Among 11 crystals of space group P6_3/mmc, we look for a volume per atom of 8.400 Å³, allowing a tolerance of 0.400 Å³. The volume per atom is computed with PET-OMat-S in UPET, one candidate at a time.

The table below lists the known mean atomic mass of every candidate.

\begin{tabular}{lr}
\hline
candidate & mean atomic mass (u) \\
\hline
TiAs & 61.39 \\
V2AlN & 35.72 \\
Co & 58.93 \\
RbNbBr3 & 83.62 \\
LiB & 8.88 \\
Be2Fe & 24.62 \\
Sc2Al & 38.96 \\
YGaAu & 118.53 \\
MnInPt & 121.61 \\
InNiCu & 79.02 \\
Nb4GeC3 & 60.04 \\
\hline
\end{tabular}

In crystals of space group P6_3/mmc, as earlier results show, those with a higher mean atomic mass mostly also have a larger volume per atom. The search is directed accordingly. Starting with V2AlN, we obtain a volume per atom of 11.805 Å³. The value exceeds the target, so we turn to a lower mean atomic mass and calculate Be2Fe (24.62 u), which yields 8.528 Å³. This crystal matches the target of 8.400 Å³ within the tolerance and is the one that was looked for.